## Screening of crystals that contain indium by density

The aim is to identify which of 12 crystals that contain indium has a density of 4.081 g/cm³ within 0.200 g/cm³. Candidates are calculated one after another with PET-OMAD-S in UPET. The following table gives the known mean atomic mass of every candidate.

| candidate | structure | mean atomic mass (u) |
|---|---|---|
| GaInSb2N4 | I-4 | 60.5 |
| AlGa2InAs4 | R3m | 72.6 |
| Sc3AlIn2N6 | C2/m | 39.6 |
| KIn6Au4 | P-6m2 | 137.8 |
| AlIn2P3 | P3m1 | 58.3 |
| ScInPd2 | Heusler | 93.2 |
| GaInB2N4 | P3m1 | 32.8 |
| InAgSe2 | I4/mcm | 95.2 |
| InBN2 | R3 | 38.4 |
| GaIn5As6 | P31m | 91.1 |
| Sc3GaInN5 | I4mm | 38.9 |
| Li6AlIn5 | P3m1 | 53.6 |

Candidates are selected using a trend found in earlier results for crystals that contain indium: those with a higher mean atomic mass mostly have a higher density. The search starts with AlGa2InAs4, which gives 5.001 g/cm³. A lower mean atomic mass is sought in the next candidate because the last result lies above the target. This leads to AlIn2P3, with 58.3 u, which gives 4.086 g/cm³. The target is thereby met within the tolerance, and this crystal is taken as the one looked for.